The task is to find which of 10 crystals that contain hafnium has a band gap of 0.615 eV, within 0.080 eV. The band gap is calculated for one candidate at a time, with LDA in Quantum ESPRESSO. The crystal structures had been relaxed with PBE+D3(BJ) before these calculations.

The following table gives the mean atomic mass of each candidate, known beforehand.

| candidate | structure | mean atomic mass (u) |
|---|---|---|
| HfSeS | P2/m | 96.51 |
| HfNCl | R-3m | 75.98 |
| Hf2BrN2Cl | R3m | 83.39 |
| HfSn3Se5S3 | Pm | 85.47 |
| Hf3Sn2Te4Se6 | P3m1 | 117.14 |
| ZrHf2S6 | P-3m1 | 71.17 |
| ZrHfTe3Se | P3m1 | 121.91 |
| HfTiN2Cl2 | Pmm2 | 54.21 |
| HfWS4 | P-6m2 | 81.76 |
| HfSnTe4 | P-3m1 | 134.60 |

The choice of candidates is guided by earlier results. For crystals that contain hafnium, those with a higher mean atomic mass mostly have a smaller band gap.

The first candidate is HfWS4. Its band gap comes out as 0.000 eV. This is below the target. The next crystal is ZrHf2S6, whose mean atomic mass of 71.17 u is lower. It gives 0.634 eV. The tolerance is met. The search ends after two runs.